### Biaxial strain in the (001) plane and the volume per atom of HfSi2SnO8 (Pm)

Target: a volume per atom of 10.02 Å³ within 0.01 Å³ for HfSi2SnO8 (Pm). Variable: biaxial strain in the (001) plane. Calculations: PBEsol, VASP 6.6.1. The admissible settings are 0, +1, +2 and +3 %, and no others.

The first run is at +1 % and gives 10.11 Å³. It is known that stretching a crystal usually gives it more volume. With the value too high, the search moves to 0 %, which gives 10.02 Å³. This is within the tolerance, and the search ends.